# Identifying, among crystals of space group Pm-3m, a crystal with a given density

The question is which of 14 crystals of space group Pm-3m has a density of 2.5 g/cm³, within 0.3 g/cm³. The density is calculated with BLYP in VASP 6.6.1, one candidate at a time.

The mean atomic mass of each candidate is already known and is listed in the following table.

```
candidate  mean atomic mass (u)
Ca3AsP                     45.2
Te                        127.6
Cd                        112.4
Cs                        132.9
Nb                         92.9
Pd                        106.4
Pb                        207.2
CaH4                        8.8
Al                         27.0
Lu                        175.0
Cu                         63.5
Sb                        121.8
B                          10.8
Be                          9.0
```

In earlier results for crystals of space group Pm-3m, the mean atomic mass and the density mostly rise together, and this relation guided which candidate came next.

Starting with Cu, the calculation gives a density of 7.1 g/cm³. The value being too high, the search turns to CaH4, which has a lower mean atomic mass (8.8 u). Its calculated value is 1.0 g/cm³. According to a linear estimate, the target corresponds to a mean atomic mass of about 22.3 u. The candidate closest to this among those left is Al (27.0 u), with a result of 2.1 g/cm³. The straight line connecting the two most recent results reaches the target at a mean atomic mass of about 33.6 u, so Ca3AsP, with 45.2 u, is calculated next. It gives 2.4 g/cm³. This crystal is therefore the one that was sought, and the search ended there.